## Finding a bulk modulus match among crystals that contain indium

Which of 10 crystals that contain indium has a bulk modulus of 63.1 GPa, within 5.0 GPa? Candidates are calculated one by one with PBEsol in the unnamed code.

For each candidate, mean nearest-neighbour distance is already known from earlier calculations:

```
candidate      structure  mean nearest-neighbour distance (Å)
Al2In4AsP5          Pmm2                                2.471
CuInS2             I-42d                                2.333
InCuSn2           P4/mmm                                3.151
In2Co             P4/mmm                                2.641
Mg2AlIn             P2/m                                3.022
Al3In3Sb2As3P       P31m                                2.510
Y3InO6                R3                                2.186
YScIn2N4            R-3m                                2.317
ScAl2InO6             Cm                                1.920
AlGa3InBP6            P1                                2.212
```

Earlier results for crystals that contain indium show that a larger mean nearest-neighbour distance mostly comes with a lower bulk modulus. This guides the choice of candidate. Starting point Y3InO6, result 149.7 GPa. This is too high, so a crystal with a larger mean nearest-neighbour distance comes next: Mg2AlIn, whose mean nearest-neighbour distance is 3.022 Å. It gives 49.9 GPa. Result too low. Next candidate Al3In3Sb2As3P, mean nearest-neighbour distance 2.510 Å, smaller than before. Result 59.5 GPa. Target met. This crystal ends the search after three runs.